Among 15 crystals that contain niobium, we look for one with a minimum direct gap of 3.74 eV, within 0.09 eV. We calculate candidates one by one with PBE in VASP 6.6.1. Earlier calculations give the formation energy of each candidate:

```
candidate      structure  formation energy (eV/atom)
ScNbSn2O6         P4/mmm                      -2.177
Nb2O5               Pmm2                      -2.650
Rb3NbSe4           I-42m                      -1.061
NbAlO4              Pmma                      -2.736
Rb3NbTe4           I-42m                      -0.729
Na2Nb2S3O3            R3                      -1.583
LaNbSn2O6           C2/m                      -2.247
NbGaO4              Cmmm                      -2.307
LiNbO3              Cmcm                      -2.513
ScNbSn2O6           Amm2                      -2.297
LiNbN2              R-3m                      -0.958
NbFeSb      half-Heusler                      -0.355
TaNbO5              Imma                      -2.771
YNbO4               P2/c                      -3.208
NbAlCd2S6             R3                      -0.732
```

Earlier results for crystals that contain niobium show that those with a higher formation energy mostly have a smaller minimum direct gap. We use this to guide the choice.

Our first choice, LiNbO3, yields 3.40 eV. The result falls short, so we pick TaNbO5, whose formation energy is lower at -2.771 eV/atom. We obtain 2.02 eV. The result for TaNbO5 moves away from the target, against the rule of thumb, so the formation energy does not decide everything. Since the value lies below the target, we move to a lower formation energy and take YNbO4, at -3.208 eV/atom. It yields 3.77 eV. This is the crystal we are looking for, so the search stops here.